At which pressure does the volume per atom of NbN (NiAs type) reach 10.69 Å³, within 0.02 Å³? Calculations with RPBE in VASP answer this. The possible settings are 0, 4, 8 and 12 GPa, and no others.

Starting at 0 GPa, we obtain 11.09 Å³. The value so far is too high. Since pressure lowers the volume per atom, the next setting is 4 GPa, which gives 10.95 Å³. A linear estimate from the last two runs puts the target at about 11.4 GPa, so we run the closest setting, 12 GPa, and get 10.69 Å³. That is within tolerance, so no further run is needed. The search took three runs.